### Screening crystals of space group Imm2 for mean nearest-neighbour distance

The target is a mean nearest-neighbour distance of 2.6216 Å, within 0.0200 Å, among 8 crystals of space group Imm2. Each candidate is calculated in turn with optB88-vdW, using VASP 6.6.1. For every candidate the mean atomic mass is already available:

```
candidate,mean atomic mass (u)
SiGe5,65
In3SbAs2,103
Ga2BP3,41
Al2BP3,26
Ga2In3As4P,81
Si2Ge3Sn,65
In2BP3,56
AlIn2SbAs2,88
```

The choice is guided by earlier results for crystals of space group Imm2: those with a higher mean atomic mass mostly have a larger mean nearest-neighbour distance.

Starting with SiGe5 gives 2.4609 Å.

With the result too low, Ga2In3As4P is chosen for its higher mean atomic mass of 81 u. It returns 2.5629 Å.

Linear estimate: a mean atomic mass near 90 u. The closest remaining candidate is AlIn2SbAs2, at 88 u, with a result of 2.6316 Å.

With this result, the crystal sought has been found, and the search stops after three runs.